Which of 12 crystals that contain magnesium has a minimum direct gap of 2.991 eV, to within 0.090 eV? Candidates are calculated one after another with LDA in SIESTA 5.4.2. All structures used here were previously relaxed with r2SCAN. The table below gives the known mean atomic mass for every candidate.

\begin{tabular}{lrr}
\hline
candidate & structure & mean atomic mass (u) \\
\hline
Mg2GeSnO4 & Cm & 37.99 \\
MgZn4O5 & C2/m & 36.58 \\
Mg3Zn2O5 & C2/m & 28.37 \\
MgAl2SnO6 & R32 & 29.30 \\
Y2MgO4 & I4/mmm & 38.02 \\
MgCd4Te4S & Cm & 101.64 \\
MgZn2Cd2Te5 & R3m & 101.79 \\
Mg2CdGeO4 & Cm & 37.21 \\
Mg2Zn2SeS3 & P3m1 & 44.32 \\
MgS2 & R-3m & 29.48 \\
Mg6CdO7 & I4/mmm & 26.45 \\
MgCd3O4 & Amm2 & 53.19 \\
\hline
\end{tabular}

Earlier results for crystals that contain magnesium show that those with a higher mean atomic mass mostly have a smaller minimum direct gap. This trend guides the choice of the next candidate. For the first candidate, MgAl2SnO6, the calculation yields 1.658 eV. This lies below the target. With its lower mean atomic mass of 26.45 u, Mg6CdO7 is calculated next and gives 2.969 eV. This crystal therefore meets the target of 2.991 eV within the tolerance and is the one sought.